Search among crystals of 5 elements for a target bulk modulus

Target: a bulk modulus of 120 GPa, within 4 GPa. Candidates: 13 crystals of 5 elements. Method: MACE-MPA-0+D3(BJ) in MACE, one candidate per run. Earlier calculations give the formation energy of each candidate:

```
candidate        structure  formation energy (eV/atom)
Hg2GeSnAsP3             P1                       0.056
TiSi2GeN4O2             P1                      -1.483
In3Sb3Te2SeS6           Cm                      -0.421
AlGa3In2Sb5As           Cm                      -0.102
SrLi2TaNbO7           I4mm                      -2.914
AlGa2In3As3P3         P31c                      -0.237
BaSrZrSnO6            P4mm                      -2.960
BaZrHfSnO6            Fmm2                      -3.111
Li4Cd2SiGeO8            C2                      -2.141
Al3GaIn4As2P6           Pm                      -0.304
SiGe2PbN4O2             P1                      -0.664
BaSr2Si6N2O12          P-3                      -2.897
Al4Ga2In2Te3Se5         Pm                      -0.478
```

For crystals of 5 elements, earlier results link a higher formation energy to a lower bulk modulus in most cases. Candidates are chosen with this in mind.

First, BaZrHfSnO6 is calculated. Result: 146 GPa. Too high. A crystal with a higher formation energy is chosen, Li4Cd2SiGeO8 (-2.141 eV/atom), and gives 80 GPa. By a linear estimate, the target corresponds to a formation energy of about -2.729 eV/atom. Among the remaining crystals, BaSr2Si6N2O12 at -2.897 eV/atom is closest. It gives 71 GPa. Contrary to the rule of thumb, BaSr2Si6N2O12 lies further from the target. Factors other than the formation energy play a part. The search goes on. Since the value is below the target, the search moves to a lower formation energy. BaSrZrSnO6, at -2.960 eV/atom, yields 146 GPa. The value is too high. The candidate SrLi2TaNbO7 has a higher formation energy, -2.914 eV/atom, and its result is 118 GPa. With this result inside the tolerance, the crystal is identified and the search is complete after five runs.